## Selection from crystals of space group Amm2 by Young's modulus

A crystal with a Young's modulus of 83.6 GPa, within 9.0 GPa, was sought among 11 crystals of space group Amm2. The Young's modulus was calculated for one candidate after another with PET-OMat-S in UPET 0.3.1. Earlier calculations have already provided the volume per atom of every candidate. These values are listed here:

| candidate | volume per atom (Å³) |
|---|---|
| Zr2TiMoN2 | 14.2 |
| Mg4GaInAg2S8 | 23.3 |
| K4Li2AsP | 30.1 |
| Ga2In2AsP3 | 24.3 |
| HfNbSi4 | 15.7 |
| Ni3Ru7 | 13.0 |
| Ni2CuAu3Sn2 | 17.2 |
| Cd4TeSeS2 | 29.5 |
| HfTiOs2As2 | 16.0 |
| MnFe2Co3P3 | 11.0 |
| AgAu2Pd3 | 16.6 |

Earlier results for crystals of space group Amm2 show that those with a larger volume per atom mostly have a lower Young's modulus, and this was used to guide the choice of candidates.

A value of 329.3 GPa was obtained for Ni3Ru7, the first candidate.

To bring the result down, Cd4TeSeS2 was taken next, as its volume per atom of 29.5 Å³ is larger. It gave 39.0 GPa.

Too low a result was obtained, and the next candidate, Ga2In2AsP3, was picked for its smaller volume per atom of 24.3 Å³. Its result is 88.5 GPa.

This agrees with the target of 83.6 GPa within the tolerance, and the search was concluded with this crystal. In total, three runs were made.